### Finding the share of P replaced by N at which InP (zinc blende) reaches a target Young's modulus

At what share of P replaced by N is the Young's modulus of InP (zinc blende) 109.4 GPa, to within 3.0 GPa? We find out with PBE calculations in the unnamed plane-wave code. Runs are possible only at 0, 25, 50, 75 and 100 %.

At 25 %, the first result is 84.1 GPa. The value is too low. To learn which way it moves, we run at 0 % as well and obtain 79.8 GPa. The change goes the wrong way. On the other side, at 50 %, the value is 93.6 GPa.

The step moves toward the target but stops short, so we go further, to 100 %, and obtain 135.8 GPa. The last two runs, joined by a straight line, point to about 69 %. The next run, at 75 %, the nearest available setting, gives 109.0 GPa. This lies within the tolerance, so the search ends after five runs.